Which of 9 films with (110) faces has a surface energy of 1.888 J/m², within 0.040 J/m²? To find out, we calculate the surface energy with PBEsol in VASP 6.6.1, one candidate at a time.

We begin with what earlier calculations tell us: the mean nearest-neighbour distance of every candidate, shown in the table below.

```
candidate     crystal structure    film  mean nearest-neighbour distance (Å)
Mg4ZnO5(110)               I4/m   4.7 Å                                 2.00
Li2InNi(110)              F-43m   6.5 Å                                 2.55
Ti2N2O(110)              Cmc2_1  20.5 Å                                 1.83
Mg2AgPt(110)             P4/mmm   4.4 Å                                 2.72
Ni(110)                     fcc   6.1 Å                                 2.37
Cu(110)                     fcc   7.5 Å                                 2.46
InP(110)            zinc blende  14.5 Å                                 2.53
LaTe(110)             rock salt  11.3 Å                                 3.14
ScS(110)              rock salt   9.1 Å                                 2.51
```

Earlier results for films with (110) faces show that those with a larger mean nearest-neighbour distance mostly have a lower surface energy. We used this to guide our choice of candidates.

We begin the search with Ni(110) and obtain a surface energy of 2.681 J/m².

That is too high. The next candidate should have a larger mean nearest-neighbour distance, so we choose LaTe(110), with 3.14 Å, and obtain 0.825 J/m².

A linear estimate from the last two results points to a mean nearest-neighbour distance of roughly 2.70 Å. Among the crystals not yet calculated, Mg2AgPt(110) is nearest at 2.72 Å, and we obtain 1.138 J/m².

That lies below the target, so we move to Cu(110), which has a smaller mean nearest-neighbour distance of 2.46 Å. The calculation gives 1.892 J/m².

With this result the crystal meets the requirement, and the search stops.